This search determines the strain along [100] under uniaxial stress that brings the transverse strain of WSiGe (Cmcm) to -0.22 % (tolerance 0.02 %). Each run is an SCAN calculation in GPAW. Runs are available only at -1.6, -0.8, +0.8 and +1.6 %.

The first run, at +0.8 %, gives -0.12 %. The last result is too high. Given that a crystal that is stretched in one direction usually shrinks across it, the search continues with +1.6 %. The result there is -0.23 %. This meets the target of -0.22 % within the allowed deviation. No further runs are needed. The exact target of -0.22 % would lie near +1.527 %, judging by interpolation between runs.